Here's the question. We have 8 crystals that contain strontium. Which one has a formation energy of −3.098 eV/atom, within 0.100 eV/atom? We calculate the formation energy with SevenNet-l3i5 in SevenNet 0.13.0, one candidate at a time.

First, the volume per atom of each candidate. These come from earlier calculations.

```
candidate    structure  volume per atom (Å³)
Na2SrTa2Te7     I4/mmm                34.851
SrH2              Pnma                14.948
SrHf2PbO6        Fm-3m                14.287
SrCa2As2         P-3m1                31.171
SrEuTi2O6        Fm-3m                12.230
SrTi2PbO6       P4/mmm                12.383
Sr2NbSnO6         C2/m                13.857
Sr2HfSnO6       P4/mbm                13.847
```

Earlier results for crystals that contain strontium show a pattern. Those with a larger volume per atom mostly have a higher formation energy. We use that to pick the next candidate.

We start with Na2SrTa2Te7. Its formation energy comes out at −0.470 eV/atom.

The value is too high, so we move to a smaller volume per atom. We take Sr2HfSnO6 (13.847 Å³) and get −2.810 eV/atom.

Above target. Next is SrEuTi2O6, whose volume per atom is smaller, at 12.230 Å³. We get −3.145 eV/atom.

This crystal fits. The search ends here.